This search looks for the biaxial strain in the (001) plane at which the volume per atom of Cu2HgSiSe4 (I-4) comes to 22.357 Å³, within 0.020 Å³, using MACE-MPA-0+D3(BJ) in MACE 0.3.16. Only the settings -2.4, -1.6, -0.8 and 0 % are available for runs.

At 0 %, the first calculation yields 22.489 Å³.

The value so far is too high. Since stretching a crystal usually gives it more volume, the search moves to −0.8 %, which gives 22.398 Å³.

The direction is right, the step too small. A run further on, at −1.6 %, yields 22.297 Å³.

The search ends without a match. −1.6 % and −0.8 % are adjacent settings whose results enclose the target of 22.357 Å³, but neither lies within the tolerance. The best result comes from −0.8 %, which gives 22.398 Å³. Interpolating linearly, the target corresponds to about −1.12 %.